**Finding the strain along [100] under uniaxial stress that gives LaTaO4 (Cmc2_1) its target mean nearest-neighbour distance**

This memo tracks a search: for LaTaO4 (Cmc2_1), what strain along [100] under uniaxial stress brings the mean nearest-neighbour distance to 2.0272 Å within 0.0005 Å? Each run uses SevenNet-0+D3(BJ) in SevenNet 0.13.0. For this study, runs are limited to -3, -1.5, 0, +1.5 and +3 %, with nothing in between.

We start at +1.5 % and get 2.0323 Å.

So far the result is too high. We know that stretching a crystal usually moves its atoms apart, so that points to 0 % as the next setting. It gives 2.0297 Å.

From the last two runs, a linear estimate lands at about -1.4 %. The closest setting we can use is -1.5 %. Result: 2.0269 Å.

Good enough: it is inside the tolerance band around 2.0272 Å, so no further runs are needed.